### Finding the pressure that gives Y (hcp) its wanted mean nearest-neighbour distance

Which pressure gives Y (hcp) a mean nearest-neighbour distance of 3.4656 Å, within 0.0050 Å, is the question here, and calculations with MACE-MPA-0 in MACE 0.3.16 settle it. Only the settings 0, 1.5, 3 and 4.5 GPa enter the calculations, so the answer must come from among them.

The search starts at 0 GPa, where the result is 3.5301 Å. The current result is too high, and pressure usually brings the atoms closer together. The next run therefore uses 3 GPa and yields 3.4652 Å. This meets the target of 3.4656 Å within the tolerance, so no further runs are needed. An interpolation between the runs locates exactly 3.4656 Å near 2.98 GPa.